Among 10 crystals of space group P-3m1, one with a shear modulus of 40.75 GPa within 4.00 GPa is sought. The calculations use SevenNet-l3i5 in SevenNet 0.13.0, one candidate at a time. From earlier calculations, mean nearest-neighbour distance is already known for each candidate:

| candidate | mean nearest-neighbour distance (Å) |
|---|---|
| LaYMn2O6 | 2.03 |
| HfTiVN3 | 2.13 |
| Cs3Ta2NbO9 | 2.24 |
| HfAl2PbO6 | 1.94 |
| Ba2SrO3 | 2.72 |
| Ga3Te2S | 2.78 |
| Cu2SiSnO4 | 1.97 |
| K3Ta2NbO9 | 2.18 |
| MgMn2Te3 | 2.91 |
| CoCu3Sn4 | 2.59 |

For crystals of space group P-3m1, earlier results indicate that shear modulus mostly falls where mean nearest-neighbour distance is larger. The search uses this to pick candidates.

The first candidate is Cs3Ta2NbO9, with a shear modulus of 108.72 GPa.

Since the result is above the target, MgMn2Te3 is chosen next for its larger mean nearest-neighbour distance of 2.91 Å. Its result is 14.35 GPa.

Joining the last two results by a straight line gives a mean nearest-neighbour distance of about 2.72 Å. Ba2SrO3, with 2.72 Å, is nearest among those left and yields 39.49 GPa.

Here the result is within the tolerance around the target 40.75 GPa, so this is the crystal sought.